To find which of 11 crystals of space group R3m that contain sulfur has a minimum optical phonon frequency of 99.72 cm⁻¹ within 2.00 cm⁻¹, we run SevenNet-0 calculations in SevenNet, one candidate at a time.

The volume per atom of every candidate is already known from earlier calculations. The table below collects these values.

```
candidate	volume per atom (Å³)
In4CdSb4S	34.59
Mg2Hg3SeS4	26.24
Zn4HgS5	21.48
Mg2Zn3Se2S3	22.73
KVS2	20.84
MoSn3TeS7	24.90
VSn3TeS7	24.23
In2CS	20.92
MgMnS2	22.57
Mg4CdS5	23.72
Zn3CdHgS5	22.66
```

Earlier work on crystals of space group R3m that contain sulfur suggests a helpful rule for them: where the volume per atom is larger, the minimum optical phonon frequency is mostly lower. This guides the choice.

Starting with Zn4HgS5, the calculation gives 31.56 cm⁻¹. Too low, so a smaller volume per atom is called for. The next choice is KVS2, at 20.84 Å³, and it yields 101.04 cm⁻¹. It therefore matches the target of 99.72 cm⁻¹, and the search is complete.